**The pressure needed for a given volume per atom of GaAlP2 (P3m1)**

Calculations with SCAN in GPAW are used to find at which pressure the volume per atom of GaAlP2 (P3m1) equals 19.66 Å³, within 0.07 Å³. Calculations are available only at 0, 2, 4 and 8 GPa.

The first run, at 2 GPa, gives 20.07 Å³.

The value found up to this point is too high. Pressure lowers the volume per atom, so the search moves to 4 GPa, where the result is 19.69 Å³.

The result is within the tolerance, and with that the search is complete after two runs.